Which pressure gives Sn3As4 (P-43m) a volume per atom of 26.0 Å³, within 0.1 Å³? Calculations with PBEsol, carried out in VASP 6.6.1, settle this. Runs can be carried out at 0, 1, 2 and 3 GPa, and at no other setting.

Starting at 0 GPa, the calculation returns 27.1 Å³. Because pressure lowers the volume per atom, the search can respond to a value that is too high in a definite way. It continues with 1 GPa. That run gives 26.5 Å³. A linear estimate from the last two results points to about 1.8 GPa. The closest setting that can be used is 2 GPa. It yields 26.0 Å³. This meets the target of 26.0 Å³ within the tolerance. Three runs were needed in total.